### Crystals that contain aluminium selected by effective hole mass

This section identifies which of 12 crystals that contain aluminium has an effective hole mass of 0.728 mₑ, within 0.070 mₑ. The effective hole mass is calculated for one candidate at a time with SCAN in GPAW. Before these calculations, the structures had been relaxed using r2SCAN. Values of band gap for the candidates, obtained in earlier calculations, are collected in the table below.

| candidate | structure | band gap (eV) |
|---|---|---|
| YAlO3 | cubic perovskite | 3.390 |
| LuAlO3 | P6_3/mmc | 4.134 |
| Al4GaInAs2P4 | C2 | 1.730 |
| GaAlN2 | P3m1 | 3.463 |
| Al5AsP4 | Cm | 1.817 |
| Cs2AlGaS4 | C2 | 3.737 |
| CsAlS2 | C2/c | 4.052 |
| YScAl2N4 | P4mm | 0.643 |
| AlGaAg2Te4 | I-4 | 0.949 |
| AlGa2As2P | Imm2 | 1.687 |
| Al2GaAsP2 | Imm2 | 1.755 |
| Al8As5P3 | Amm2 | 1.683 |

The choice of candidates rests on a trend seen in earlier results for crystals that contain aluminium, where a larger band gap mostly comes with a larger effective hole mass. For the first candidate, Al4GaInAs2P4, the calculation gives 0.286 mₑ. As the result falls short of the target, the next candidate has a larger band gap. This is Al2GaAsP2, at 1.755 eV, which gives 0.291 mₑ. A result below the target calls for a crystal with a larger band gap. The next candidate, Al5AsP4 (1.817 eV), gives 0.380 mₑ. The value lies below the target. The search therefore moves to YAlO3, with a larger band gap of 3.390 eV, and obtains 0.759 mₑ. This crystal thus meets the target of 0.728 mₑ within the tolerance and ends the search after four runs.